Find the biaxial strain in the (010) plane that brings the volume per atom of Zn3HgS4 (Pm) to 21.53 Å³ within 0.04 Å³. Calculations use r2SCAN in the unnamed code. Only 0, +1, +2 and +3 % may be used as settings for the runs.

We start at +3 % and obtain 21.78 Å³. The current result is too high. Given that stretching a crystal usually gives it more volume, +1 % is the sensible next choice, and it yields 21.27 Å³. Linearly, the target would lie at about +2.0 %. The closest setting available is +2 %. It gives 21.52 Å³. This falls within the tolerance, which ends the search.